How the strain along [11-20] under uniaxial stress changes the volume per atom of Zn2AsBr (R3m)

The target is a volume per atom of 24.969 Å³ for Zn2AsBr (R3m). A deviation of up to 0.009 Å³ is acceptable. We change the strain along [11-20] under uniaxial stress and calculate with PET-OMAD-S in UPET. Keep in mind that only a few settings are available. They are 0, +0.75, +1.5 and +2.25 %.

The first run is at 0 %. It gives 24.893 Å³.

The current value is too low. Here the physics helps, since stretching a crystal usually gives it more volume. The next setting is therefore +0.75 %. It gives 24.963 Å³.

This value lies within the tolerance. The search ends after two runs.